At what biaxial strain in the (001) plane is the in-plane stress of ZnSnP2 (I-42d) equal to 1.639 GPa, within 0.200 GPa? HSE06 calculations in VASP give the answer. The search is limited to -2, -1, +1 and +2 %, as runs at other settings are not possible.

A run at +1 % yields 1.089 GPa. The current value is too low. It is known that more stretching needs more tensile stress. This points to +2 %, and the run there gives 2.122 GPa. The search ends without a match. The target of 1.639 GPa falls between the results for +1 % and +2 %, which are adjacent settings, and both miss the tolerance. +2 % comes closest at 2.122 GPa. Linear interpolation puts the target near +1.5 %.